This search looks among 15 crystals that contain arsenic for one with an effective hole mass of 0.07 mₑ, within 0.01 mₑ. Candidates are calculated one by one with WC in GPAW 26.7.0. The structures used here were relaxed with PBEsol before these calculations were made.

Earlier calculations give the band gap of each candidate. The table lists these values.

| candidate | band gap (eV) |
|---|---|
| Ga2AsCl (Pmn2_1) | 0.9 |
| Ga2InAs2P (I-4m2) | 0.4 |
| Al3Ga2BAs6 (P31m) | 0.6 |
| Al2Ga3AsP4 (Cm) | 1.3 |
| Al5AsP4 (I-4) | 1.4 |
| Ga5AsP4 (I-4) | 1.4 |
| Al2GaAs3 (P3m1) | 1.1 |
| Al2InAsP2 (P3m1) | 0.7 |
| AlGaInAs3 (P1) | 0.6 |
| Al2InSb2As (Cm) | 0.5 |
| Al2GaAsP2 (I-4m2) | 1.4 |
| Al4SbAs2P (Pm) | 0.9 |
| Al3GaB2As6 (P31m) | 0.5 |
| Al2GaSb2As (Cm) | 0.8 |
| In5AsP4 (I-4) | 0.3 |

Earlier results for crystals that contain arsenic show a trend. Those with a larger band gap mostly have a larger effective hole mass. We use this to guide the choice. AlGaInAs3 is the first candidate. It gives 0.10 mₑ. The result is above the target. The next choice is Al2InSb2As, with a smaller band gap of 0.5 eV. It gives 0.12 mₑ. This goes against the rule of thumb. Al2InSb2As moved the result away from the target, so other factors besides the band gap matter. The search continues. Since the value is too high, we move to a smaller band gap. The candidate is Ga2InAs2P (0.4 eV), which gives 0.07 mₑ. This is the crystal we were looking for. No more candidates are needed.